Among 11 indium-doped crystals, we seek one with a change in volume per atom of 1.01 % ± 0.20 %, computing candidates in turn with PBEsol using the unnamed plane-wave code. Earlier calculations give the distance to the site's neighbours of each candidate:

```json
[
  {"candidate": "CdSiSnO5", "crystal structure": "C2/c", "defect": "In-doped, cell of 32 atoms", "mean distance to neighbours (Å)": 2.02},
  {"candidate": "GaTe", "crystal structure": "rock salt", "defect": "In-doped, cell of 54 atoms", "mean distance to neighbours (Å)": 2.98},
  {"candidate": "Ag5HgSn2", "crystal structure": "Pm", "defect": "In-doped, cell of 32 atoms", "mean distance to neighbours (Å)": 2.98},
  {"candidate": "GaAs", "crystal structure": "zinc blende", "defect": "In-doped, cell of 54 atoms", "mean distance to neighbours (Å)": 2.58},
  {"candidate": "SiGe5N8", "crystal structure": "Pm", "defect": "In-doped, cell of 28 atoms", "mean distance to neighbours (Å)": 2.04},
  {"candidate": "Si3CO8", "crystal structure": "C2", "defect": "In-doped, cell of 48 atoms", "mean distance to neighbours (Å)": 2.05},
  {"candidate": "ZnCd4Te4Se", "crystal structure": "I-4m2", "defect": "In-doped, cell of 50 atoms", "mean distance to neighbours (Å)": 2.86},
  {"candidate": "Cu2ZnSnSe4", "crystal structure": "I-4", "defect": "In-doped, cell of 32 atoms", "mean distance to neighbours (Å)": 2.62},
  {"candidate": "MgCN2", "crystal structure": "P6_3/mmc", "defect": "In-doped, cell of 72 atoms", "mean distance to neighbours (Å)": 2.34},
  {"candidate": "Sn3PbSe4", "crystal structure": "Pm-3m", "defect": "In-doped, cell of 32 atoms", "mean distance to neighbours (Å)": 3.00},
  {"candidate": "HfSnO4", "crystal structure": "P-42_1m", "defect": "In-doped, cell of 24 atoms", "mean distance to neighbours (Å)": 2.15}
]
```

Earlier results show that indium-doped crystals with a larger distance to the site's neighbours mostly have a smaller change in volume per atom. The selection follows this trend.

1. First, In-doped Sn3PbSe4 is calculated: −0.36 %.
2. To raise the result, the next candidate has a smaller distance to the site's neighbours: In-doped GaAs at 2.58 Å, yielding 0.86 %.

With this result, the crystal matching 1.01 % is found.